For H3C8N2O2 (P2_1), the question is which pressure gives a minimum direct gap of 1.51 eV, to within 0.01 eV. It is answered with r2SCAN+D3(BJ) calculations in the unnamed plane-wave code. No settings other than 0, 1.5, 3, 4.5 and 6 GPa are available for calculation.

First run: 1.55 eV at 0 GPa. An extreme setting was tried first and gave too high a value. The remaining options all lie on one side, so 3 GPa comes next: 1.47 eV. By a linear estimate the target lies at about 1.5 GPa. The nearest setting is 1.5 GPa, and it returns 1.51 eV. The result is close enough to the target, and no further runs are needed.